The question is which of 9 gold-doped crystals that contain iridium reaches a change in volume per atom of 0.508 %, with a tolerance of 0.020 %. Candidates are calculated individually with PET-OMat-S in UPET.

For each candidate, the distance to the site's neighbours from earlier calculations is given below.

```
candidate  crystal structure                      defect  mean distance to neighbours (Å)
LaGa2PtIr               Cmme  Au-doped, cell of 30 atoms                             2.63
CoIrSi4                 R-3m  Au-doped, cell of 24 atoms                             2.57
PtIr                    Pmmn  Au-doped, cell of 32 atoms                             2.81
PtIrMo6                 Pm-3  Au-doped, cell of 32 atoms                             2.83
Ir                       hcp  Au-doped, cell of 36 atoms                             2.79
Co3IrSi4                  R3  Au-doped, cell of 32 atoms                             2.66
Nb3Ir                  Pm-3n  Au-doped, cell of 32 atoms                             2.93
PdIrGe                P4/nmm  Au-doped, cell of 24 atoms                             2.42
TaIrSi                  Pnma  Au-doped, cell of 24 atoms                             2.50
```

The candidates are gold-doped crystals that contain iridium. For such gold-doped crystals that contain iridium, earlier results link a larger distance to the site's neighbours with a smaller change in volume per atom in most cases. The choice relies on this link.

The search starts with Au-doped PtIrMo6, which gives 0.550 %.

Since the value is above the target, a crystal with a larger distance to the site's neighbours is chosen next. This is Au-doped Nb3Ir (2.93 Å), which gives 0.523 %.

This crystal is the one that was looked for, and the search ends here.